Calculations with HSEsol in VASP were used to determine at which biaxial strain in the (001) plane the minimum direct gap of KI (CsCl type) came to 4.20 eV, within 0.02 eV. The structures used here had previously been relaxed with PBE. The calculations were restricted to the settings 0, +1, +2 and +3 %, and no other values were accessible.

The first value obtained, at 0 %, was 4.52 eV. At the outermost setting the value was too high. This left the settings on one side only, and of these +1 % was taken next. It gave 4.41 eV. A straight line through the last two runs reached the target at about +2.9 %. The nearest available setting was +3 %, which gave 4.19 eV. That value was close enough to 4.20 eV, and no further runs were made. In total the search took three runs.